Using PBEsol in GPAW, we search for the pressure at which the lattice parameter a of MgPbS2 (P3m1) lies within 0.02 Å of 3.86 Å. Only the settings 0, 2, 4 and 8 GPa are open to calculation, so the search proceeds over this list alone.

The first run, at 8 GPa, gives 3.81 Å. At this stage the value is too low. It is known that pressure usually shortens the lattice parameters, and so the setting 2 GPa should bring the value closer to the target. The run gives 4.00 Å. With the target bracketed by the runs at 2 GPa and 8 GPa, we take 4 GPa as the next setting and find 3.93 Å. No available setting meets the tolerance. The target of 3.86 Å lies between the results for the neighbouring settings 4 GPa and 8 GPa, but both miss it by too much. Of the two, 8 GPa comes closest, giving 3.81 Å, and a straight-line interpolation between them places the target at about 6.3 GPa.